Target for this series: a band gap of 6.58 eV for AlAgO2 (P6_3/mmc), within 0.02 eV, by adjusting the biaxial strain in the (11-20) plane. Calculations are done with M06-2X in VASP 6.6.1. Structural relaxation was carried out separately, with r2SCAN, before the present calculations. No settings other than -1.5, -0.75, 0, +0.75 and +1.5 % could be computed in this series.

Starting at 0 %, the calculation yielded 6.49 eV. The value falls short of the target, and one run alone does not indicate the direction. A second run at +1.5 % gave 6.27 eV.

According to a linear estimate based on the last two runs, the target lies at about -0.61 %. The nearest possible setting is -0.75 %, and it gave 6.58 eV. The target is thus met within the tolerance, and the search concludes.